We have 9 crystals of space group Pnma and want one with a maximum zone-centre phonon frequency without LO shift of 1050 cm⁻¹, give or take 40 cm⁻¹. Each candidate gets its own PBEsol calculation in the unnamed plane-wave code. The following table collects the mean nearest-neighbour distance of each candidate, as known from earlier calculations.

| candidate | mean nearest-neighbour distance (Å) |
|---|---|
| Ag2HIO | 1.826 |
| SrH2 | 2.447 |
| ThTe2 | 3.155 |
| LaScSe3 | 2.707 |
| Sc2Se3 | 2.722 |
| LaLuO3 | 2.226 |
| NiSn | 2.519 |
| CaH2 | 2.267 |
| GeF2 | 1.955 |

Earlier results for crystals of space group Pnma show that those with a larger mean nearest-neighbour distance mostly have a lower maximum zone-centre phonon frequency without LO shift. This trend guides the choice of candidates. The search starts with ThTe2. Its maximum zone-centre phonon frequency without LO shift is 158 cm⁻¹. The result falls short. The next candidate, Sc2Se3, has a smaller mean nearest-neighbour distance of 2.722 Å and yields 272 cm⁻¹. That is too low, so we pick a crystal with a smaller mean nearest-neighbour distance: SrH2, with 2.447 Å. It gives 1059 cm⁻¹. With that, the search finds its crystal and ends.